Target: a strain normal to the plane of 1.75 %, within 0.20 %, for WMoSeS3 (R3m). Setting varied: biaxial strain in the (0001) plane. Method: rev-vdW-DF2 in VASP. The accessible settings are limited to -3, -1.5, +1.5 and +3 %.

A first calculation at −1.5 % returns 0.92 %. The current value is too low, and a crystal that is stretched in a plane usually gets thinner across it. This points to −3 % as the next setting. It gives 1.86 %.

The result lies close enough to 1.75 %, within the tolerance, and the search is complete. Exactly 1.75 % would follow at about −2.82 %, by interpolation between the runs.